Which of 13 crystals that contain vanadium has a Young's modulus of 241 GPa, within 20 GPa? The Young's modulus is calculated with PBE in GPAW, one candidate at a time.

From earlier calculations, the candidates have the following volumes per atom:

```
candidate,volume per atom (Å³)
Na4VSbAs4 (I222),27.652
VB2 (P6/mmm),7.893
Ta2VSi6 (C222),14.163
VAl3 (I4/mmm),14.802
VRuSi (half-Heusler),15.606
V2RuW (Heusler),14.121
VAlFe2 (Heusler),11.689
CaV2As2 (P-3m1),19.735
NbVC (P3m1),12.598
TaV2W (Heusler),15.276
VGaC2 (P6_3mc),12.518
VCoSi (half-Heusler),13.331
VC (rock salt),9.053
```

For crystals that contain vanadium, earlier results link volume per atom and Young's modulus: where the volume per atom is larger, the Young's modulus is mostly lower. This trend guides the choice.

The calculation for Na4VSbAs4, the first candidate, gives 25 GPa. Too low, so we move to a smaller volume per atom. For CaV2As2, with 19.735 Å³, the result is 93 GPa. Below the target: the next choice is TaV2W, with a smaller volume per atom of 15.276 Å³, giving 156 GPa. The linear estimate from the last two results places the target near a volume per atom of 9.260 Å³. The closest candidate left is VC (9.053 Å³), which yields 510 GPa. From a straight line through the two latest results, the target lies at a volume per atom of roughly 13.782 Å³. We take V2RuW, with 14.121 Å³, and obtain 301 GPa. The result is too high. With a larger volume per atom of 14.802 Å³, VAl3 is next and gives 233 GPa. The match is within the tolerance, so the search over crystals is complete.